Among 13 crystals of space group Cmmm, a crystal with a density of 6.1 g/cm³ within 0.3 g/cm³ is sought. The candidates are calculated one after another with SevenNet-0 in SevenNet 0.13.0.

The mean atomic mass is already known for each candidate and is listed in the following table.

| candidate | mean atomic mass (u) |
|---|---|
| TaW3 | 183 |
| Li3TaNb2O9 | 35 |
| K3TaNb2O9 | 42 |
| InAu3BiSb | 173 |
| Co3Cu2Pt | 83 |
| Mn2InB2 | 49 |
| Na3TaNb2O9 | 39 |
| TiCrO4 | 27 |
| La2ScAl3O9 | 37 |
| Hf3SiO8 | 58 |
| GeSnTe2O2 | 80 |
| TiGe2SnO8 | 37 |
| Co3PtSi8 | 50 |

Earlier results for crystals of space group Cmmm show that those with a higher mean atomic mass mostly have a higher density. This trend was used to guide the choice of candidates. The search is begun with TiCrO4, giving 4.3 g/cm³. The result lies below the target. Accordingly, Co3PtSi8, whose mean atomic mass of 50 u is higher, is calculated next and gives 6.0 g/cm³. The target of 6.1 g/cm³ is reached within the tolerance, and the search was completed after two runs with this crystal.